This section asks one question. What biaxial strain in the (11-20) plane gives Ag5Pb2O6 (P-31m) a volume per atom of 15.72 Å³, within 0.01 Å³? Runs with PBE in VASP 6.6.1 settle it. The calculations can be done at -1.5, -1, -0.5 and 0 % only.

First, a run at 0 %. It gives 15.89 Å³. The current result is too high. Because stretching a crystal usually gives it more volume, the search turned to -1 %, which gave 15.77 Å³. A linear estimate from the last two runs points to about -1.42 %. We run the closest setting, -1.5 %, and get 15.71 Å³. The value falls within the tolerance. The search took three runs in all.